This section searches for the biaxial strain in the (001) plane that gives ZnO (zinc blende) a Debye temperature of 380.93 K, with a tolerance of 0.60 K. All runs use PBEsol, as implemented in Quantum ESPRESSO 7.5. Calculations are available only at -2, -1, 0, +1 and +2 %.

We start at 0 %, which gives 384.38 K. This lies above the target, and the direction is not yet known. The second run, at +2 %, gives 386.49 K. The change took the value away from the target, so −1 % is tried next, with 380.55 K. This meets the target of 380.93 K within the tolerance, and no further runs are needed.